**Matching a wanted formation energy within crystals that contain niobium**

PBEsol calculations in VASP 6.6.1, one candidate at a time, seek a formation energy of -0.2788 eV/atom (within 0.0300 eV/atom) among 10 crystals that contain niobium. Earlier calculations give the following values of mean nearest-neighbour distance for the candidates:

| candidate | structure | mean nearest-neighbour distance (Å) |
|---|---|---|
| TaNbSe5 | C2/m | 2.4904 |
| NbCuS3 | C2/m | 2.2184 |
| NbBS4 | I4_1/amd | 2.0093 |
| ScNbS4 | I-4 | 2.2996 |
| NbCrC | P3m1 | 2.0320 |
| NbMo3N4 | P-3m1 | 2.1684 |
| NbMoSiC | P3m1 | 2.2918 |
| NbFeCo3Cu3 | P-4m2 | 2.4965 |
| Nb2SnC | P6_3/mmc | 2.3787 |
| NbW5 | Cmmm | 2.7252 |

The choice is guided by earlier results for crystals that contain niobium: where the mean nearest-neighbour distance is larger, the formation energy is mostly higher as well.

1. First candidate: NbFeCo3Cu3, giving 0.0514 eV/atom.
2. To bring the value down, NbMoSiC with a smaller mean nearest-neighbour distance (2.2918 Å) is calculated next: -0.2583 eV/atom.

With the result inside the tolerance of the target, this crystal is the one sought. The search took two runs.